The task is to find, among 8 films that contain aluminium, one with an electron affinity of 3.540 eV, within 0.020 eV. Candidates are calculated one by one with r2SCAN+D4 in VASP 6.6.1. Before these calculations, the structures had been relaxed with r2SCAN. The table lists the band gap of each candidate from earlier calculations.

```
candidate       crystal structure    film  band gap (eV)
Al2InSb3(100)               I-4m2  11.1 Å           0.80
Al2GaBi3(010)                Imm2  20.2 Å           0.23
Al5As3P2(100)               I-4m2   4.0 Å           2.38
AlGaInN3(100)                P2_1   9.8 Å           1.71
Al5GaN6(10-10)               P31m  14.1 Å           3.49
AlIn2SbP2(010)               Imm2   8.6 Å           0.85
AlGa2P3(100)                   C2  17.3 Å           1.44
AlGa2As3(010)                Imm2  12.1 Å           1.24
```

We rely on a trend seen in films that contain aluminium. There, the electron affinity is mostly smaller when the band gap is larger. The trend applies only to films that contain aluminium. We start with Al2GaBi3(010), which gives 4.119 eV. Above target. We move to a larger band gap and calculate AlGa2As3(010), at 1.24 eV. This gives 4.125 eV. With AlGa2As3(010), the value went the wrong way. The band gap alone does not decide the outcome. We go on. Since the result is too high, the next choice is Al5As3P2(100), with a larger band gap of 2.38 eV. The calculation gives 3.527 eV. Its result meets the target of 3.540 eV. This crystal is the answer.